Control of band gap in W3MoO12 (P4) by strain along [001] under uniaxial stress

In this example, runs with PBEsol in GPAW are made at different settings of strain along [001] under uniaxial stress until the band gap of W3MoO12 (P4) lies within 0.007 eV of 0.595 eV. The admissible settings are -2, -1, 0, +1 and +2 %, and no values between them are computed.

Starting at 0 %, the calculation gives 0.632 eV. The value is too high. To learn which way it moves, a second run is made at +2 %, and the result is 0.697 eV. A straight line through the last two runs reaches the target at about -1.1 %. The nearest available setting is -1 %, which gives 0.594 eV. This agrees with the target of 0.595 eV to within the tolerance, which ends the search after three runs.

The table that follows summarizes every run above, ordered as performed.

| strain (%) | band gap (eV) |
|---|---|
| 0 | 0.632 |
| 2 | 0.697 |
| -1 | 0.594 |